Biaxial strain in the (0001) plane and the minimum direct gap of BN (P6_3/mmc)

The aim was to find the biaxial strain in the (0001) plane at which the minimum direct gap of BN (P6_3/mmc) reached 3.40 eV, within 0.01 eV. Each run was an rVV10 calculation in VASP. The calculations could be set up only at the following settings: 0, +1.2, +2.4 and +3.6 %.

The first run, at +3.6 %, gave 3.31 eV.

The value from the first run, made at the edge of the available settings, was too low. This left settings on one side only. +2.4 % came next and gave 3.40 eV. The result matched the target of 3.40 eV within the tolerance, and no further runs were made.